Finding the biaxial strain in the (001) plane that gives Cd2Pb3Se5 (C2/m) the wanted volume per atom

This memo records a search for the biaxial strain in the (001) plane at which Cd2Pb3Se5 (C2/m) reaches a volume per atom of 27.78 Å³, give or take 0.07 Å³. All runs use MACE-MPA-0 in MACE. I can run the calculation at -2, -1, 0, +1 and +2 % and at no other setting.

A first calculation at +1 % yields 27.95 Å³. It is known that stretching a crystal usually gives it more volume. The value I have is too high, so I stepped to 0 % on the appropriate side and obtained 27.60 Å³. I have to report that none of the settings fits. 0 % and +1 % are neighbours and bracket 27.78 Å³, but both are outside tolerance. Of the two, +1 % is closer at 27.95 Å³. A linear estimate between them gives about +0.5 %.